**Screening crystals of space group Pmmm for a chosen bulk modulus**

Goal: find, among 15 crystals of space group Pmmm, one with a bulk modulus of 172.23 GPa (±4.00 GPa). Each candidate is calculated in turn with PET-OMat-S in UPET.

Here are the candidates with their mean nearest-neighbour distance, taken from earlier calculations:

```
candidate,mean nearest-neighbour distance (Å)
CaLaSn5Pb,3.364
FeCoPdRh,2.639
Mn2Al4NiAg,2.595
Mn2CoNi,2.419
Al3GaCu2,2.518
FeCo2Ni,2.487
Zn6Ni5Au,2.545
TiTa2NbO8,2.012
FePd2Pt,2.656
Fe2CoNi4Pt,2.500
Ti3NbSi2Ge2,2.623
Mn2Zn4FePt,2.657
MnFePd2,2.615
InCuAgPt,2.807
FeCoNiPt,2.571
```

Going by past results for crystals of space group Pmmm, those with a larger mean nearest-neighbour distance mostly show a lower bulk modulus, and the candidate is chosen accordingly.

First candidate CaLaSn5Pb, result 46.45 GPa. As the value fell short of the target, Zn6Ni5Au, whose mean nearest-neighbour distance is smaller at 2.545 Å, was calculated next and gave 141.87 GPa. A straight line through the last two results puts the target at a mean nearest-neighbour distance of about 2.284 Å. Closest among those left is Mn2CoNi (2.419 Å), which gives 172.81 GPa. This crystal fits, so the search stops.